Finding a crystal with a given Debye temperature among crystals of three elements

Of 9 crystals of three elements, one was sought with a Debye temperature of 181.9 K, within 10.0 K. The Debye temperature was calculated candidate by candidate, using PBEsol in GPAW. Listed below is the mean atomic mass of each candidate, known in advance.

| candidate | structure | mean atomic mass (u) |
|---|---|---|
| Lu2ZnS4 | spinel | 78 |
| NaLi2As | Heusler | 28 |
| TiAl5Ir | P4/mmm | 54 |
| Cs4HgP2 | R-3m | 113 |
| HfSnS4 | I-4 | 71 |
| Y3ScCu4 | Im-3m | 71 |
| ZnNi2Pb | Heusler | 97 |
| ZrPtGe | half-Heusler | 120 |
| Al8BiAs7 | Pmm2 | 59 |

Previous results for crystals of three elements had shown that the Debye temperature was mostly lower where the mean atomic mass was higher. This was used to pick candidates.

The search began with Cs4HgP2. Result: 115.1 K.

Result too low. Moved to a lower mean atomic mass with ZnNi2Pb (97 u): 181.0 K.

That matched the target of 181.9 K within the tolerance, and the search among crystals stopped here.